A crystal with the wanted formation energy, picked from crystals of space group Cmmm

This search goes through 11 crystals of space group Cmmm looking for a formation energy of -2.02 eV/atom (tolerance 0.09 eV/atom). Each candidate is calculated on its own, using r2SCAN in VASP 6.6.1. From earlier calculations we already know the volume per atom for every candidate. Here they are:

| candidate | volume per atom (Å³) |
|---|---|
| TaWO4 | 11.44 |
| NiIr | 12.93 |
| Ti4CN | 12.73 |
| SiGe2SnO8 | 9.62 |
| TaMo3 | 16.21 |
| VSi | 12.73 |
| AlW | 15.19 |
| Ta2SiGe | 16.15 |
| MoSnS4 | 21.16 |
| VGaO4 | 9.85 |
| Ag2PbPBr | 25.33 |

In earlier results for crystals of space group Cmmm, those with a larger volume per atom mostly showed a higher formation energy. So we lean on the volume per atom when choosing.

Ag2PbPBr goes first and gives 0.02 eV/atom. The last result is above the target, so the search moves to a smaller volume per atom. AlW, with 15.19 Å³, gives -0.02 eV/atom. Since the value exceeds the target, the next candidate is SiGe2SnO8, whose volume per atom is smaller at 9.62 Å³. Its result is -2.07 eV/atom. This is the crystal we were looking for, found after three runs.